**Search among crystals that contain tellurium for a target shear modulus**

Among 8 crystals that contain tellurium, a crystal is sought whose shear modulus is 31 GPa, within 1 GPa. Each candidate is calculated in turn with Stillinger-Weber, using LAMMPS 22 Jul 2025. The mean nearest-neighbour distance of every candidate is known from previous calculations and is tabulated as follows.

| candidate | mean nearest-neighbour distance (Å) |
|---|---|
| Zn2Cd4Te3Se3 (Cm) | 2.58 |
| Cd6Te5S (P-4m2) | 2.75 |
| Zn2Cd2TeSe2S (P3) | 2.50 |
| Hg4Te2SeS (R3m) | 2.65 |
| ZnCd4Hg3Te8 (C2) | 2.75 |
| Cd3TeS2 (P3m1) | 2.57 |
| Cd5HgTe6 (P3m1) | 2.80 |
| Cd5TeS4 (R3m) | 2.55 |

Earlier results for crystals that contain tellurium show that those with a larger mean nearest-neighbour distance mostly have a lower shear modulus. This guides the choice of candidates. The first candidate is Zn2Cd4Te3Se3, whose shear modulus comes out as 27 GPa. Since the result is too low, Zn2Cd2TeSe2S is chosen next for its smaller mean nearest-neighbour distance of 2.50 Å. The result is 32 GPa. This matches the target of 31 GPa within the tolerance, so the search is complete.